Calculations in UPET 0.3.1 with PET-MAD-S 1.6 give the Young's modulus of one candidate at a time. The search covers 8 crystals that contain sodium. The target is 39.8 GPa, within 2.0 GPa. From earlier calculations, we already have the mean nearest-neighbour distance for each candidate:

```
candidate              mean nearest-neighbour distance (Å)
NaAlGa3 (P6/mmm)                                    2.7817
Na3Ag2Cl5 (R-3m)                                    2.7937
Na2Mg2CS (P4mm)                                     2.4623
NaSr2SiCl (P4mm)                                    2.9628
NaSc2AgTe3Se (P4/mmm)                               2.9194
K3NaAl2In2 (P-4m2)                                  3.2727
NaTlF4 (R-3m)                                       2.2261
Na3Li3Br2Cl4 (C2/m)                                 2.6260
```

Among crystals that contain sodium, a larger mean nearest-neighbour distance mostly goes with a lower Young's modulus. Earlier results show this. We use it to pick the next candidate.

First up: NaSr2SiCl, with a Young's modulus of 26.3 GPa.

This falls short. A smaller mean nearest-neighbour distance should help, so NaAlGa3 is tried. Its mean nearest-neighbour distance is 2.7817 Å, its result 31.6 GPa.

By a straight line through the last two points, the target needs a mean nearest-neighbour distance near 2.5015 Å. Na2Mg2CS is closest, at 2.4623 Å, and gives 67.8 GPa.

Linear estimate: mean nearest-neighbour distance near 2.7093 Å. Of the remaining crystals, Na3Li3Br2Cl4 is closest (2.6260 Å). The calculation gives 40.0 GPa.

That is close enough to 39.8 GPa. The search ends after four runs.